**Locating a crystal with a chosen formation energy among crystals that contain magnesium**

This protocol describes a search through 10 crystals that contain magnesium for a formation energy of -2.4245 eV/atom, within 0.0800 eV/atom. The candidates are calculated one by one with Quantum ESPRESSO at the PBE level. We begin from values obtained in earlier calculations. The volume per atom of each candidate is shown below.

| candidate | structure | volume per atom (Å³) |
|---|---|---|
| Mg4Se3S | Pm-3m | 20.154 |
| Mg3Zn2CdTe6 | P3m1 | 33.106 |
| MgO2 | R-3m | 10.375 |
| Mg2Pb | antifluorite | 27.592 |
| CaMgPt6O8 | Pm-3 | 12.305 |
| MgZr2O5 | Cmcm | 13.746 |
| Mg5HgTe4Se2 | P3m1 | 32.230 |
| MgSiGeSnN4 | P1 | 12.951 |
| Mg2SiGeO6 | R3 | 9.570 |
| MgCu2S2 | P-4m2 | 17.559 |

Earlier results for crystals that contain magnesium show that those with a larger volume per atom mostly have a higher formation energy. This guides the choice of the next candidate.

Run 1: CaMgPt6O8, which gives -0.9203 eV/atom.

We are above the target and go to a smaller volume per atom: the calculation for Mg2SiGeO6, with a volume per atom of 9.570 Å³, yields -2.3942 eV/atom.

This value matches the target of -2.4245 eV/atom, so the crystal is the one sought, and we stop here.